**Finding the pressure that gives Ru2AsS (Pmm2) a target density**

We determine the pressure at which the density of Ru2AsS (Pmm2) reaches 8.933 g/cm³ within 0.030 g/cm³, using PBEsol calculations in CP2K 2026.2. Within this study, simulations are restricted to 0, 5, 10 and 15 GPa.

The first run, at 0 GPa, gives 8.466 g/cm³. The value so far is too low. Since pressure raises the density, the next run uses 10 GPa and gives 8.923 g/cm³. This value is within the tolerance, and the search stops here after two runs.